Band gap of GaB3P2N2 (Imm2) as a function of biaxial strain in the (010) plane

Calculations with tblite at the GFN1-xTB level are used to find the biaxial strain in the (010) plane at which GaB3P2N2 (Imm2) has a band gap of 0.66 eV ± 0.02 eV. The data set contains runs at -0.8, 0, +0.8 and +1.6 % and at no other settings.

The search starts at +0.8 %, which gives 0.88 eV. This is too high. A single run does not show which direction lowers the value, so a second run is made at 0 %. It gives 0.76 eV. A linear estimate based on the last two runs gives -0.67 %. The closest available setting is -0.8 %. It yields 0.65 eV. That lies within the tolerance, so no further runs are made.